At what share of Se replaced by S does the density of PbSe2 (I4/mcm) come to 6.63 g/cm³, within 0.06 g/cm³? To find out, we ran r2SCAN calculations in the unnamed plane-wave code at several settings. The settings open to us are 0, 25, 50, 75 and 100 %, and no runs are possible in between.

The search begins at 0 %, where the value is 7.41 g/cm³. The first run used the setting at the very end of the range, and its result came out too high. That leaves only the settings on one side of it, so the next run used 25 %, which gave 7.15 g/cm³. Fitting a straight line through the two most recent results gives about 75 %, and the nearest setting, 75 %, yields 6.60 g/cm³. With that, the result sits within the tolerance of the target, and the search closes after three runs.

The runs discussed so far are summarised below, from first to last.

```
share replaced (%)  density (g/cm³)
0                              7.41
25                             7.15
75                             6.60
```